Calculations with r2SCAN, performed in VASP, are used to determine the biaxial strain in the (100) plane at which TaVMoO8 (Cm) attains a density of 5.26 g/cm³, to within 0.01 g/cm³. The set of settings at which calculations were possible is limited to -4.5, -3, -1.5 and 0 %.

At 0 %, the initial run yields 5.15 g/cm³. The search has so far produced a value that is too low. As stretching a crystal usually lowers its density, the next run is made at −1.5 %, which returns 5.25 g/cm³. This lies within the tolerance around the target of 5.26 g/cm³, and the search ends after two runs.